The question here is the shear strain between [001] and [010] at which the mean nearest-neighbour distance of ScTaV2Re2 (Imm2) comes to 2.6797 Å, within 0.0020 Å. It is answered by calculations with PBEsol in GPAW 26.7.0. Calculations can be done at 0, +1.12, +2.25 and +3.38 % and at no other setting.

A first calculation at 0 % yields 2.6912 Å.

A value that is too high at the outermost setting leaves a single direction open. The search therefore continues with +1.12 % and obtains 2.6881 Å.

A linear estimate from the last two runs puts the target at about +4.2 %. The nearest available setting, +3.38 %, gives 2.6743 Å.

The last two runs, joined by a straight line, point to about +2.5 %. At +2.25 %, the nearest setting available, the result is 2.6833 Å.

The search ends without a setting within the tolerance. Between +2.25 % and +3.38 %, which are adjacent, the result crosses 2.6797 Å, and +2.25 % comes closest with 2.6833 Å. Interpolating linearly between them gives roughly +2.7 %.